We want to find the shear strain between [001] and [110] at which the mean nearest-neighbour distance of Ti2AlCu (P4/mmm) reaches 2.643 Å, within 0.003 Å. To answer this, we run calculations with PBEsol in VASP 6.6.1. The calculations are possible at 0, +1.8, +3.6 and +5.4 % and at no other setting.

We begin with a run at 0 %, which gives 2.713 Å. I start at one end of the range, and the result is too high. This leaves settings on one side only. With +3.6 %, the value becomes 2.669 Å. A straight line through the last two runs reaches the target at about +5.7 %. The nearest available setting is +5.4 %, which gives 2.644 Å. This meets the target of 2.643 Å within the tolerance, and the search finishes after three runs.